For MgZn5O6 (P3m1), we search for the biaxial strain in the (0001) plane that gives a volume per atom of 12.05 Å³ within 0.02 Å³, using PET-OMAD-S in UPET 0.3.1. Runs exist only at the following settings: -1, 0, +1 and +2 %.

At 0 %, the first calculation yields 11.83 Å³. So far the result is too low. Because stretching a crystal usually gives it more volume, the next run uses +1 % and obtains 11.94 Å³. A straight line through the two latest runs hits the target at roughly +2.0 %. At +2 %, the nearest available setting, the result is 12.04 Å³. This lies within the tolerance, so the search stops.